# Screening crystals of space group P6/mmm that contain boron for a target density

We search 10 crystals of space group P6/mmm that contain boron for one with a density of 9.895 g/cm³ (to within 0.200 g/cm³), calculating candidates one by one with rev-vdW-DF2 in CP2K. We list the known mean atomic mass for each candidate here.

| candidate | mean atomic mass (u) |
|---|---|
| MoB2 | 39.2 |
| ScB2 | 22.2 |
| TiB2 | 23.2 |
| VB2 | 24.2 |
| NbB2 | 38.2 |
| TaB2 | 67.5 |
| ZrB2 | 37.6 |
| MgB2 | 15.3 |
| YB2 | 36.8 |
| LuB2 | 65.5 |

Among crystals of space group P6/mmm that contain boron, a higher mean atomic mass has mostly gone with a higher density in earlier results. We use this to pick candidates.

Starting with YB2, we obtain a density of 5.074 g/cm³. Since the value falls short, we try TaB2, whose mean atomic mass is higher at 67.5 u. It gives 12.303 g/cm³. The result is above the target. Next is MoB2, with a lower mean atomic mass of 39.2 u, giving 7.367 g/cm³. The result is below the target. Next is LuB2, with a higher mean atomic mass of 65.5 u, giving 9.893 g/cm³. That matches the target of 9.895 g/cm³, so this is the crystal sought.